Search over pressure for a chosen lattice parameter c in ZrWN2 (P4/mmm)

Search over the pressure for ZrWN2 (P4/mmm), target lattice parameter c 4.459 Å, tolerance 0.001 Å. Method PET-OMat-S, program UPET. Settings that can be run are limited to 0, 1.5, 3 and 4.5 GPa.

Initial setting 0 GPa. Result: 4.477 Å. The value is too high. Pressure usually shortens the lattice parameters, so the search moves to 3 GPa, which gives 4.459 Å. That meets the target 4.459 Å within tolerance. Search stopped after two runs.